## A survey of crystals with the Heusler structure for a target density

Among 12 crystals with the Heusler structure, we seek one whose density is 8.652 g/cm³ within 0.300 g/cm³, calculating candidates one by one with r2SCAN in GPAW.

For each candidate, the mean atomic mass is available beforehand, as shown below.

```
candidate  mean atomic mass (u)
ZrAlNi2                    58.9
LiNi2Ge                    49.2
Hf2CoPd                   130.6
LiNi2Sn                    60.8
Ta2OsW                    184.0
MnCo2Si                    50.2
LiIr2Sn                   127.5
LiPd2Ge                    73.1
LiInAg2                    84.4
ZrAlPd2                    82.8
LiNi2Si                    38.1
LiMg2Pd                    40.5
```

Which candidate to try is decided with reference to crystals with the Heusler structure, for which earlier work shows that a higher mean atomic mass is mostly accompanied by a higher density.

Starting with Ta2OsW, one obtains a density of 18.651 g/cm³. The next candidate, LiPd2Ge, has a lower mean atomic mass, namely 73.1 u, since the last result was too high. Its value is 8.833 g/cm³. This crystal therefore meets the requirement, and the search is complete.